The volume per atom of ZnCu2GeSe4 (I-42m) depends on the pressure. Using PET-OMAD-S in UPET 0.3.1, we search for the setting that brings it to 20.97 Å³, within 0.06 Å³. Runs are available at 0, 0.5, 1 and 2 GPa and at no other settings.

At 0 GPa, the calculation yields 21.38 Å³.

Because the current value is too high and pressure lowers the volume per atom, the setting is moved accordingly. The run at 0.5 GPa gives 21.22 Å³.

From the last two runs, a linear estimate gives about 1.28 GPa. The next run is made at 1 GPa, the setting closest to it, with the result 21.07 Å³.

The last step went in the right direction but not far enough, so the next run is made further on, at 2 GPa. It gives 20.79 Å³.

The settings 1 GPa and 2 GPa are neighbours, and the target of 20.97 Å³ lies between their results, but neither result is within the tolerance. The closer of the two is 1 GPa, with 21.07 Å³. A straight line between the two results reaches the target at about 1.36 GPa.